The goal is a volume per atom of 21.25 Å³ for CdGeP2 (I-42d), within 0.04 Å³, by adjusting the biaxial strain in the (110) plane. The runs below were done with HISS in the unnamed code. Only the following settings can be run: -3, -2, -1 and 0 %.

I started at 0 %, which gives 22.09 Å³. The value so far is too high. Since stretching a crystal usually gives it more volume, the next setting to try is −1 %, which gives 21.80 Å³. From a straight line through the two most recent results, the target should be at about −2.9 %. The run at −3 %, as close as possible to that, gives 21.26 Å³. That counts as a match for the target, and the search is finished after three runs.

To keep track, this table collects each run mentioned above in chronological order.

```
strain (%)  volume per atom (Å³)
0                          22.09
−1                         21.80
−3                         21.26
```